Our question: at what pressure does the lattice parameter a of La2TeS2 (I4/mmm) reach 4.40 Å, within 0.01 Å? We answer it with PBE+D3 calculations in Quantum ESPRESSO 7.5. Runs are possible at 0, 2, 4 and 6 GPa, and at no other setting.

Run one, at 4 GPa, gives 4.46 Å. Physics tells us that pressure usually shortens the lattice parameters. The value is too high, so we step to 6 GPa. The result is 4.41 Å. That is within the tolerance, so the search ends.